A search among crystals that contain zinc for a chosen band gap

Among 11 crystals that contain zinc, we look for a band gap of 1.633 eV, within 0.060 eV. Calculations with PBEsol in Quantum ESPRESSO 7.5 test the candidates one after another.

We start from earlier calculations. They give the following formation energy for the candidates.

| candidate | formation energy (eV/atom) |
|---|---|
| Mg5ZnS6 (Cmmm) | -1.33 |
| ScZn2CuS4 (I-42m) | -0.98 |
| Mg3ZnS4 (P-6m2) | -1.21 |
| Zn5Ni4Pt (C2/m) | -0.32 |
| ZnCd3TeSe2S (Amm2) | -0.48 |
| MgZnO2 (I4_1/amd) | -2.08 |
| ZnNiPd2 (P4/mmm) | -0.28 |
| Zn3Sn2Te4Se (Cm) | -0.22 |
| ZnCu6 (R-3m) | -0.01 |
| Mg5ZnSe6 (Cmmm) | -1.11 |
| Mn3ZnN (Pm-3m) | -0.31 |

We can use a trend here. Earlier results for crystals that contain zinc show that the band gap is mostly smaller where the formation energy is higher. This points to the next candidate.

We start with MgZnO2. The result is 1.919 eV.

Above target, so the search turns to a higher formation energy. Mg3ZnS4 has -1.21 eV/atom and gives 1.620 eV.

This is within the tolerance. It is the crystal we were looking for.